## Search over pressure for a set lattice parameter c in ZrH (P4_2/mmc)

r2SCAN calculations in VASP 6.6.1 are used to find the pressure that gives ZrH (P4_2/mmc) a lattice parameter c of 4.957 Å. A result within 0.004 Å counts as a match. The settings that can be computed are 0, 3, 6 and 12 GPa.

At 0 GPa, the first result is 4.982 Å.

The last result was too high. The choice of the next setting follows from the fact that pressure usually shortens the lattice parameters. That setting is 3 GPa. It yields 4.956 Å. That is within the allowed distance from 4.957 Å. The search is complete.